The question is which biaxial strain in its plane brings the maximum zone-centre phonon frequency without LO shift of NbCoTe2 (single layer) to 244.1 cm⁻¹, within 0.6 cm⁻¹. It is answered with MACE-MPA-0 in MACE. The data set covers -2, -1, 0, +1 and +2 % and no other settings.

The first run, at 0 %, gives 248.6 cm⁻¹.

This is above the target, and the direction is not yet known. The next run is at -1 % and gives 251.6 cm⁻¹.

Wrong direction. A run at +2 %, on the other side, gives 243.9 cm⁻¹.

The target is met within the tolerance. The search ends after three runs.